A target longitudinal speed of sound among crystals of space group Cm

The question is which of 11 crystals of space group Cm has a longitudinal speed of sound of 6.208 km/s, within 0.100 km/s. The longitudinal speed of sound is calculated with PBEsol in VASP, one candidate at a time.

The mean atomic masses of all candidates are known in advance. They are shown below.

| candidate | mean atomic mass (u) |
|---|---|
| Si2Ge3Sn | 65 |
| Al2In3As3P2 | 69 |
| Y2SiGeO7 | 36 |
| CaMg2CdSe4 | 65 |
| AlGaSbAs | 73 |
| CaMg2CdS4 | 41 |
| CaMg2ZnCd2Se6 | 71 |
| AlBN2 | 16 |
| NaPTeH2O3 | 29 |
| CaMg2CdO4 | 33 |
| Sc3GaN4 | 33 |

Candidates are chosen with one trend in mind. In earlier results for crystals of space group Cm, those with a higher mean atomic mass mostly show a lower longitudinal speed of sound.

The search starts with Sc3GaN4. The result is 7.529 km/s.

The result is above the target. The next candidate should have a higher mean atomic mass. That is CaMg2CdS4, at 41 u, which gives 4.960 km/s.

A linear estimate from the last two results points to a mean atomic mass near 37 u. The closest remaining candidate is Y2SiGeO7 (36 u). Its result is 6.806 km/s.

The search stops with no crystal found. To fit, a crystal would need a mean atomic mass of at least 36 u and at most 41 u. This follows from the results of three runs and from the rule used to pick candidates. No remaining candidate has such a mean atomic mass. The nearest value came from Y2SiGeO7, which has 6.806 km/s.